Pressure needed to reach a target mean nearest-neighbour distance in NaScO2 (R-3m)

At which pressure does the mean nearest-neighbour distance of NaScO2 (R-3m) reach 2.185 Å, within 0.002 Å? This is answered here by calculations with PBEsol in Quantum ESPRESSO 7.5. The data set covers the settings 0, 2, 4 and 8 GPa and no others.

Run one is made at 0 GPa. It gives 2.195 Å. The value so far is too high. Since pressure usually brings the atoms closer together, the next setting to try is 2 GPa, which gives 2.184 Å. The value is within the tolerance, which completes the search after two runs. Between the calculated points, an interpolation places exactly 2.185 Å at roughly 1.82 GPa.